**Screening crystals of space group P4mm for a wanted formation energy**

Goal: among 9 crystals of space group P4mm, find one with a formation energy of -2.33 eV/atom (tolerance 0.09 eV/atom). Each candidate is calculated separately in MACE 0.3.16 at the MACE-MPA-0 level.

Known mean nearest-neighbour distance values for the candidates, from earlier calculations:

| candidate | mean nearest-neighbour distance (Å) |
|---|---|
| TiGeO3 | 1.9244 |
| Ba2SrTi3O9 | 2.0885 |
| TiCuAgRu | 2.6135 |
| ZrSiPb2O6 | 2.0575 |
| Co2Ni2PdPt3 | 2.6405 |
| Co2Ni2Pt3Ru | 2.6139 |
| Ti7Al4Ru3 | 2.7131 |
| TiTaCo3Ru3 | 2.5954 |
| ScTi3Al12 | 2.7608 |

Among crystals of space group P4mm, a larger mean nearest-neighbour distance mostly goes with a higher formation energy, according to earlier results. The choice follows this. The first calculation, for Co2Ni2PdPt3, gives -0.06 eV/atom. Since the value is too high, a crystal with a smaller mean nearest-neighbour distance is chosen next. This is ZrSiPb2O6, with 2.0575 Å, and it gives -2.25 eV/atom. Match found. The search ends with this crystal.